# Progress on adjusting share of Ga replaced by Al to bring the effective electron mass of ZnGa4CdO8 (C2/m) to a target value

The question for ZnGa4CdO8 (C2/m) is at which share of Ga replaced by Al its effective electron mass reaches 0.279 mₑ, within 0.004 mₑ. We answer it with PBE calculations in VASP. We can run the calculation at 25, 50, 75 and 100 %, but not at settings between these values.

At 50 %, the starting point, the result is 0.258 mₑ. This is too low. A single run says nothing about which way the value moves, so we tried 75 % as well and got 0.280 mₑ. This lies close enough to the target value of 0.279 mₑ, so no further runs are needed. Between the runs, an interpolation suggests that 0.279 mₑ would be hit at about 73.9 %.